Among 12 crystals of space group Cm, which one has a band gap of 3.72 eV, to within 0.10 eV? Candidates are calculated one after the other with LDA in the unnamed code.

Values of the formation energy from earlier calculations are available for each candidate and are shown in the table below.

| candidate | formation energy (eV/atom) |
|---|---|
| Ni2SiGe | −0.487 |
| Mg3Al2Cd2 | 0.000 |
| Mg3Al3Cd | 0.008 |
| SiGe9Sn2 | 0.034 |
| Zn2HgSeS2 | −0.615 |
| B4PN3 | −0.785 |
| GaAlN2 | −1.232 |
| GaAlP2 | −0.502 |
| GaAlAs2 | −0.386 |
| GaAlSb2 | −0.126 |
| Si7Ge3SnC5 | 0.380 |
| La3YO6 | −3.750 |

In earlier results for crystals of space group Cm, those with a higher formation energy have mostly shown a smaller band gap. The search makes use of this relation when selecting candidates. The search begins with B4PN3. Its band gap is calculated to be 0.99 eV. As the result is too low, a candidate with a lower formation energy is taken next. For La3YO6 (−3.750 eV/atom), the calculation gives 3.79 eV. This crystal meets the criterion, and no further candidates need to be examined.